The aim is to locate the pressure for which the minimum direct gap of AlGaB2N4 (R3m) comes to 3.667 eV within 0.008 eV, using r2SCAN-L in VASP 6.6.1. Runs are only possible at 0, 3, 6 and 9 GPa, so the answer has to come from one of those settings.

The first run, at 9 GPa, gives 3.825 eV.

The first run used the setting at the very end of the range, and its result was too high, so the search continued with the settings on the only side left, beginning with 6 GPa. It gave 3.777 eV.

Drawing a straight line through the two most recent points puts the target near -0.9 GPa, so the next run is at 0 GPa, the closest setting available, and it yields 3.672 eV.

That meets the target within the tolerance, so we can stop here.